The pressure is sought at which the volume per atom of Co3Rh2 (Fmmm) comes to 11.995 Å³, within 0.020 Å³. The volume per atom is calculated with PBEsol in VASP 6.6.1. Restriction: the setting is limited to 0, 2.5, 5 and 10 GPa.

First result, at 0 GPa, is 12.125 Å³. It is known that pressure lowers the volume per atom. With the value too high, the search moves to 5 GPa, which gives 11.884 Å³. The last two runs, joined by a straight line, put the target near 2.7 GPa. Run at 2.5 GPa, the closest available: 12.001 Å³. The result lies within the tolerance around the target 11.995 Å³. The search stops after three runs.